### Searching among crystals of three elements for a wanted shear modulus

There are 13 crystals of three elements to choose from. The target is a shear modulus of 99.69 GPa, with a tolerance of 6.00 GPa. The candidates are calculated one after another with PET-OMAD-S in UPET. The table below lists the volume per atom of each candidate. These values come from earlier calculations.

```
candidate  structure  volume per atom (Å³)
Ba2RuH6        Fm-3m                13.963
VAlRe2         F-43m                13.958
TiWSi4          Cmme                13.605
Cd4TeS3           Cm                26.903
TaMoSi         P-62m                15.024
YZrN2           R-3m                12.815
Ru3WO8          C2/m                10.579
GaCu6Ge         Pmm2                12.095
Li2AgGe      Heusler                14.463
Si10GeSn          Cm                21.207
Ta5MoN6         Pmm2                10.510
PtIrW2          Pmm2                14.877
Zr4ZnPt         C2/m                19.524
```

Earlier results for crystals of three elements show a trend. Those with a larger volume per atom mostly have a lower shear modulus. We use this to guide the choice.

The search begins with GaCu6Ge. Its shear modulus is 46.44 GPa. The value lies below the target. A crystal with a smaller volume per atom is therefore next. This is Ta5MoN6, at 10.510 Å³. The result is 196.96 GPa. A linear estimate from the last two results gives a volume per atom of about 11.534 Å³. The closest remaining candidate is Ru3WO8, at 10.579 Å³. Its result is 101.56 GPa. The result lies within the tolerance. This crystal is the answer, found after three runs.